For AlGaIn2O6 (R3), the minimum direct gap should reach 2.01 eV, within 0.02 eV. The task is to find the biaxial strain in the (0001) plane at which this happens. Each run is a PBEsol calculation in the unnamed code. Results can be computed for 0, +0.8, +1.6 and +2.4 %, but not for any other setting.

The first run, at 0 %, gives 2.32 eV. A value above the target at the end of the range leaves only one direction open. The run with +0.8 % comes next and gives 2.24 eV. A linear estimate from the last two runs puts the target near +3.10 %. The closest setting I can use is +2.4 %. The result there is 2.00 eV. The result matches 2.01 eV within the tolerance. So the search stops after three runs.